Pressure as a handle on the lattice parameter c of Co2Ir (I4/mmm)

Which pressure gives Co2Ir (I4/mmm) a lattice parameter c of 10.222 Å, within 0.007 Å? Calculations with PBEsol in VASP will tell us. Here the choice is fixed in advance: a run is possible at 0, 2.5, 5 and 10 GPa and at no other setting.

The first run, at 0 GPa, gives 10.363 Å. With the value too high, and given that pressure usually shortens the lattice parameters, the next setting to try is 5 GPa. It gives 10.288 Å. A linear estimate from the last two runs points to about 9.4 GPa. Taking the nearest available setting, 10 GPa, we get 10.221 Å. Here the result is inside the tolerance, and the search is done after three runs.